We look for the thickness of a film with (110) faces at which the surface energy of Al2CoIr (Heusler) reaches 2.19 J/m², within 0.01 J/m², using PBEsol in the unnamed plane-wave code. The available settings are 4.1, 8.3, 12.4 and 16.5 Å, and runs are limited to these.

First, at 16.5 Å: 2.17 J/m². Since the opening run used a limiting setting and its value was too low, only one side is left to try. Running 8.3 Å next gives 2.25 J/m². Next comes 12.4 Å, between 8.3 Å and 16.5 Å, where the target lies. It gives 2.19 J/m². With 2.19 J/m² at 12.4 Å, the target of 2.19 J/m² is met after three runs.